## Finding the biaxial strain in the (001) plane that gives AlAgSe2 (I-42d) a chosen volume per atom

For AlAgSe2 (I-42d), we searched for the biaxial strain in the (001) plane at which the volume per atom equals 24.12 Å³ to within 0.01 Å³, using PBEsol as implemented in Quantum ESPRESSO. Only the settings -1, -0.5, 0, +0.5 and +1 % are accessible in these calculations.

At 0 %, the first calculation yields 24.06 Å³. At this point the value is too low. It is known that stretching a crystal usually gives it more volume. Following this, we chose +0.5 %, which gives 24.12 Å³. That result lies within the tolerance, so the search stops after two runs.